**Search over biaxial strain in the (0001) plane for the maximum zone-centre phonon frequency without LO shift of Cd4TeS3 (P3m1)**

The aim was a maximum zone-centre phonon frequency without LO shift of 298.65 cm⁻¹ for Cd4TeS3 (P3m1), with a tolerance of 0.90 cm⁻¹, reached by varying the biaxial strain in the (0001) plane. All runs were done in UPET at the PET-MAD-S 1.6 level. Runs were available for -3.6, -2.4, -1.2 and 0 %, and only for these.

At 0 %, the starting point, the result was 291.23 cm⁻¹. Next came -2.4 %, which gave 300.74 cm⁻¹. It was chosen because the first run, made at an extreme setting, had given a value that was too low, leaving settings on one side only. With the target between the values at -2.4 % and 0 %, the setting -1.2 % was chosen from between them. It gave 296.10 cm⁻¹. For the target of 298.65 cm⁻¹, the search stopped at the neighbouring settings -2.4 % and -1.2 %, whose results lay on opposite sides of it and outside the tolerance. Of these, -2.4 % came closer, with 300.74 cm⁻¹. A straight-line estimate between the two gave about -1.9 %.